Looking through crystals of space group I-42m for a set maximum zone-centre phonon frequency without LO shift

Here are 11 crystals of space group I-42m. We want one whose maximum zone-centre phonon frequency without LO shift comes to 392 cm⁻¹, within 10 cm⁻¹. Candidates are calculated one after another with PET-OMAD-S in UPET. Each candidate's volume per atom is already known from past calculations. The table gathers them in one place.

```
candidate   volume per atom (Å³)
Ga4GeSn3                   21.52
AlIn3Sb4                   33.07
Au2HgSiTe4                 30.45
Cu2HgPbTe4                 30.42
In4As3P                    27.51
Ga4SbAs2P                  23.27
CaCu2SiTe4                 28.70
Cs3TaO8                    18.45
Cu2HgSiS4                  18.74
CsAg2SbTe4                 35.63
Li2ZnSnS4                  20.73
```

Past calculations on crystals of space group I-42m point to a trend. A larger volume per atom mostly comes with a lower maximum zone-centre phonon frequency without LO shift. This guides the choice of candidates.

First up is Cs3TaO8, with a result of 882 cm⁻¹. This is above the target. A candidate with a larger volume per atom should help, and AlIn3Sb4 has one, at 33.07 Å³. Its result is 294 cm⁻¹. Drawing a straight line through the last two results suggests a volume per atom of about 30.63 Å³. Next is Au2HgSiTe4, which comes nearest with 30.45 Å³. It returns 322 cm⁻¹. A linear estimate from the last two results points to a volume per atom near 23.90 Å³. The closest remaining candidate is Ga4SbAs2P, with 23.27 Å³. Its result is 347 cm⁻¹. That is too low, so the next candidate should have a smaller volume per atom. The choice is Li2ZnSnS4, whose volume per atom is 20.73 Å³. It gives 387 cm⁻¹. The result falls within the tolerance. This is the crystal the search set out to find.